Which of 10 crystals that contain sulfur has a Young's modulus of 50.0 GPa, within 3.0 GPa? To answer this, the Young's modulus was calculated for one candidate at a time with LDA in GPAW 26.7.0. Listed below is the formation energy for each candidate, as known from earlier calculations.

```
candidate  structure  formation energy (eV/atom)
BeHgS2         P-4m2                      -0.667
AlGaS3           R3c                      -0.953
Li2ZnSnS4      I-42m                      -0.983
CsBiS2          R-3m                      -0.905
CdHgS2         P-4m2                      -0.485
WS2         P6_3/mmc                      -1.046
Ba2SnS3        P-3m1                      -1.610
Hg2SeS         P-4m2                      -0.248
Y4PS3          Pm-3m                      -2.204
NbAg3S4        P-43m                      -0.521
```

Among crystals that contain sulfur, a higher formation energy has mostly gone with a lower Young's modulus in earlier results, and the choice of candidates follows this trend.

For Y4PS3, the first candidate, the result is 156.6 GPa. The value lies above the target. The search therefore moves to BeHgS2, whose formation energy of -0.667 eV/atom is higher, and obtains 85.3 GPa. Too high. A crystal with a higher formation energy is chosen, Hg2SeS (-0.248 eV/atom), and gives 41.3 GPa. The linear estimate based on the last two results is a formation energy of about -0.331 eV/atom. Of the candidates not yet calculated, CdHgS2 (-0.485 eV/atom) lies nearest and yields 47.9 GPa. Thus CdHgS2 is the crystal sought, with 47.9 GPa, found in four runs.